Which of 13 crystals of the CsCl type has an elastic constant C11 of 74.67 GPa, within 7.00 GPa? We answer this by calculating one candidate at a time with PBEsol in the unnamed plane-wave code.

The following table gives, for each candidate, the mean nearest-neighbour distance as found in earlier calculations.

| candidate | mean nearest-neighbour distance (Å) |
|---|---|
| YZn | 3.049 |
| CuPd | 2.565 |
| SrCa | 3.893 |
| ZrRu | 2.799 |
| MgTi | 2.879 |
| MgSc | 3.085 |
| LaAl | 3.249 |
| CaLi | 3.412 |
| ScCd | 3.019 |
| FePd | 2.599 |
| MgAu | 2.821 |
| GdCd | 3.215 |
| InPd | 2.812 |

Earlier results for crystals of the CsCl type show that those with a larger mean nearest-neighbour distance mostly have a lower elastic constant C11. This guides the choice of the next candidate.

1. We start with CaLi and obtain an elastic constant C11 of 24.28 GPa.
2. Since we are below the target, we move to a smaller mean nearest-neighbour distance. GdCd, at 3.215 Å, gives 68.97 GPa.

The search is complete: this is the crystal we were after, found after two runs.